Which of 13 crystals of space group R3m that contain carbon has a longitudinal speed of sound of 6.88 km/s, within 0.10 km/s? The longitudinal speed of sound was calculated for one candidate at a time with PBEsol in the unnamed plane-wave code.

The following table gives the previously known mean atomic mass for every candidate.

| candidate | mean atomic mass (u) |
|---|---|
| NbVBC | 42 |
| ZrAlCN | 36 |
| NbVCS | 47 |
| VWC2 | 65 |
| TaMoC2 | 75 |
| HfTiC | 79 |
| TaGeC2 | 69 |
| TiVC | 37 |
| TaWMoC2 | 97 |
| ZrNbMoC2 | 61 |
| MoGeC2 | 48 |
| HfAlCN | 58 |
| TiAlCN | 25 |

In earlier results for crystals of space group R3m that contain carbon, crystals with a higher mean atomic mass have mostly shown a lower longitudinal speed of sound. This observation is used to choose among the candidates. The first candidate is TaGeC2, whose longitudinal speed of sound comes out as 5.78 km/s. To raise the result, a candidate with a lower mean atomic mass is needed. MoGeC2, at 48 u, gives 6.90 km/s. Since the value is within the tolerance, this crystal is identified as the one sought, and no further candidates need to be examined.